A band gap of 0.505 eV, within 0.100 eV, is sought among 10 crystals that contain potassium, calculating the candidates one by one with PBE in GPAW. Already known for each candidate is the mean atomic mass, listed as follows.

| candidate | structure | mean atomic mass (u) |
|---|---|---|
| KZn2Ga2 | P4/nmm | 61.86 |
| RbK3Cl2F2 | Pm | 38.96 |
| RbK2Cr2AgO8 | P-3m1 | 35.97 |
| KHf2FeO6 | Amm2 | 54.79 |
| KMgBi | P4/nmm | 90.79 |
| KLaSn2O6 | P4/mmm | 51.14 |
| K3CO3F | R-3c | 24.54 |
| KNaSe | half-Heusler | 47.02 |
| KLaBr3Cl | R3m | 75.53 |
| K5ICl4 | P4/mmm | 46.42 |

In crystals that contain potassium, as earlier results show, the band gap mostly falls as the mean atomic mass rises, being smaller where the mean atomic mass is higher, and the choice follows this.

Starting with KNaSe, the result is 2.037 eV. Since the result is too high, KZn2Ga2 is taken next, with its higher mean atomic mass of 61.86 u. It gives 0.000 eV. The last two results, joined by a straight line, point to a mean atomic mass of about 58.18 u. Of the remaining crystals, KHf2FeO6, with 54.79 u, is closest and gives 0.552 eV. This crystal matches the target, and the search ends here.